At what pressure does the lattice parameter c of AlBiO3 (R3c) reach 13.149 Å within 0.020 Å? Runs with PBEsol in VASP settle this. Calculations are available only at 0, 2.5, 5 and 10 GPa, so the answer must be chosen from these settings.

At 5 GPa, the starting point, the result is 13.045 Å.

The value so far is too low. Since pressure usually shortens the lattice parameters, the next run uses 2.5 GPa, which gives 13.142 Å.

This agrees with the target of 13.149 Å within the tolerance, so the search ends after two runs.